Using r2SCAN in VASP, I calculate the bulk modulus of 11 crystals with the fcc structure one at a time until one gives 83.6 GPa within 10.0 GPa. I list below the mean nearest-neighbour distance of each candidate, as known from earlier calculations.

```
candidate	mean nearest-neighbour distance (Å)
Hf	3.160
Y	3.607
Pm	3.655
Yb	3.811
Tc	2.721
Pt	2.788
Zr	3.207
Ru	2.680
Al	2.817
Au	2.917
Mg	3.170
```

I chose candidates with this in mind: among crystals with the fcc structure, earlier results show that the bulk modulus is mostly lower where the mean nearest-neighbour distance is larger. My first calculation is for Tc and gives 322.1 GPa. To bring the value down, I pick Y, with a larger mean nearest-neighbour distance (3.607 Å), and get 38.1 GPa. To bring the value up, I pick Zr, with a smaller mean nearest-neighbour distance (3.207 Å), and get 90.2 GPa. This is the crystal I was looking for.